The biaxial strain in the (110) plane at which Sr2HfRuO6 (P4/mmm) reaches a given strain normal to the plane

At what biaxial strain in the (110) plane does the strain normal to the plane of Sr2HfRuO6 (P4/mmm) come to −1.577 %, within 0.200 %? This is answered by calculations with SevenNet-l3i5, carried out in SevenNet. Calculations exist at -3, -1.5, +1.5 and +3 %. Settings in between were not run.

The search starts at −1.5 %, where the result is 0.990 %. So far the value is too high. It is known that a crystal that is stretched in a plane usually gets thinner across it. This points to +1.5 % as the next setting, and the run there gives −0.844 %. From a straight line through the last two points, the target lies at about +2.7 %. The run at +3 %, which is closest to that, gives −1.521 %. With −1.521 % at +3 %, the target of −1.577 % is reached after three runs.

Below, the runs described in this section are gathered in one table, kept in the order in which they were made.

```
strain (%)	normal strain (%)
-1.5	0.990
1.5	-0.844
3	-1.521
```